### Finding the crystal among crystals that contain indium with the wanted mean nearest-neighbour distance

This search goes through 9 crystals that contain indium looking for a mean nearest-neighbour distance of 1.987 Å, within 0.050 Å. We run PBE in GPAW on one candidate at a time. The table gives the known mean atomic mass of each candidate.

| candidate | structure | mean atomic mass (u) |
|---|---|---|
| InAgO2 | R-3m | 64 |
| Ca2In2SbAs | P4mm | 84 |
| GaInSb2 | R3m | 107 |
| Lu2Al2InAs | Amm2 | 99 |
| NaYInAg | P4mm | 84 |
| AlGaInH9 | P3m1 | 18 |
| In3Pb2 | C2/m | 152 |
| ScAlInN3 | P2_1 | 38 |
| CeIn5Rh | P4/mmm | 117 |

For crystals that contain indium, past results suggest that a larger mean nearest-neighbour distance usually comes with a higher mean atomic mass. We pick candidates with that in mind.

The first candidate is Ca2In2SbAs, and it gives 2.870 Å. To bring the value down to the target, we chose a crystal with a lower mean atomic mass, namely AlGaInH9 at 18 u. The result is 1.761 Å. Drawing a straight line through the two latest results, the target should sit at a mean atomic mass of roughly 31 u. Among those left, ScAlInN3 is nearest at 38 u. Its result is 1.988 Å. With that, we have found the crystal we wanted, and no further candidates need checking.